The aim is to establish the thickness of a film with (100) faces for which the density of states near the Fermi level of YCoIrSi2 (I-4m2) lies within 0.01 states/eV per atom of 0.78 states/eV per atom. To this end, runs at several settings were made with PBE in VASP 6.6.1. It should be understood that results can be obtained solely at 4, 6, 7.9 and 9.9 Å.

The initial run is made at 9.9 Å. It gives 0.67 states/eV per atom. The search began at a setting at the edge of the range, where the value proved too low. This leaves settings on a single side, of which 7.9 Å comes next. Its result is 0.69 states/eV per atom. Since the last result approached the target without reaching it, the setting is moved further on, to 6 Å, yielding 0.72 states/eV per atom. The direction was right, the distance too small. A run at 4 Å, beyond the last setting, gives 0.78 states/eV per atom. This value lies within the tolerance, so no further runs are needed.